# Search over biaxial strain in the (111) plane for a set Drude plasma energy in ScGa3 (Cu3Au type)

For ScGa3 (Cu3Au type), the biaxial strain in the (111) plane is varied until the Drude plasma energy comes within 0.010 eV of 6.899 eV. All runs use PBEsol in the unnamed code. Only -2.25, -1.5, -0.75 and 0 % can be used as settings.

First run: 7.011 eV at 0 %. The first run sat at the edge of the available settings. It came out too high. Settings on only one side are left to try. The run with −0.75 % gives 6.899 eV. −0.75 % gives 6.899 eV, which matches 6.899 eV within the tolerance. The search used two runs.